### Determination of the pressure at which AgCNO (P2_1/m) attains a given volume per atom

The volume per atom of AgCNO (P2_1/m) is to be brought to 13.4 Å³, with a tolerance of 0.1 Å³, by varying the pressure. All values are obtained from r2SCAN+D3(BJ) calculations in VASP. Calculations can be carried out at the following settings only: 0, 1.5, 3 and 4.5 GPa.

A first run is made at 0 GPa, and a value of 14.1 Å³ is obtained. It is known that pressure lowers the volume per atom. With the current value too high, the setting is therefore moved to 1.5 GPa, and 13.4 Å³ is obtained. This value is accepted, as it lies within the tolerance of the target.